The question is which biaxial strain in the (0001) plane brings the in-plane stress of TaNb5N6 (P-62m) to 2.3 GPa, with a tolerance of 0.3 GPa. It is answered with CHGNet 0.3.0 calculations in the chgnet package. No runs can be made at settings other than -1.6, -0.8, +0.8 and +1.6 %.

A first run at +0.8 % yields 1.2 GPa. The next run uses +1.6 % and gives 2.4 GPa. It was chosen because the value so far is too low and more stretching needs more tensile stress. This run is within the tolerance. No further settings are tried. Exactly 2.3 GPa would correspond to about +1.533 %, by interpolation between runs.